Target: a minimum direct gap of 3.991 eV for AlN (wurtzite), within 0.010 eV. I vary the strain along [1-100] under uniaxial stress and calculate with PBEsol, using Quantum ESPRESSO. The available settings are -1.2, 0, +1.2 and +2.4 %, and nothing in between.

Starting point +2.4 %. Result: 3.892 eV. Since the first run sat at an extreme setting and gave too low a value, only one direction is left to search. The next run used 0 %. It gave 4.076 eV. A straight line through the last two runs reaches the target at about +1.1 %. The nearest setting available is +1.2 %, which gives 3.988 eV. This is close enough to 3.991 eV. The search ends after three runs.